This section searches 12 crystals of space group Cc for a mean nearest-neighbour distance of 2.241 Å within 0.010 Å. Each candidate is calculated in turn with PET-OMat-S+D3(BJ) in UPET.

The mean atomic mass of each candidate is already known and appears in the following table.

| candidate | mean atomic mass (u) |
|---|---|
| GaInS3 | 56.1 |
| SiGe5P8 | 45.6 |
| Cu2GeS3 | 49.3 |
| Al2GaP3 | 36.1 |
| Ga2Te3 | 104.4 |
| In3AsP2 | 80.2 |
| Ga2S3 | 47.1 |
| Sc2Al2GaSb5 | 82.2 |
| Ga2Se3 | 75.3 |
| Ga2Te2Se | 94.7 |
| SiGe5N8 | 35.9 |
| Ga3As2P | 65.0 |

The choice follows a trend from earlier results for crystals of space group Cc: where the mean atomic mass is higher, the mean nearest-neighbour distance is mostly larger as well.

The first candidate is SiGe5N8, and its mean nearest-neighbour distance comes out as 1.801 Å. We continue with Sc2Al2GaSb5, whose mean atomic mass is higher at 82.2 u, because the last result is too low. This yields 2.693 Å. The last two results, joined by a straight line, point to a mean atomic mass of about 58.7 u. Among the candidates left, GaInS3 with 56.1 u is nearest, and its result is 2.299 Å. From a linear estimate through the last two results, the target lies at a mean atomic mass of about 52.3 u. The closest remaining crystal, Cu2GeS3 (49.3 u), gives 2.240 Å. The result matches the target within the tolerance, which identifies this crystal as the one sought.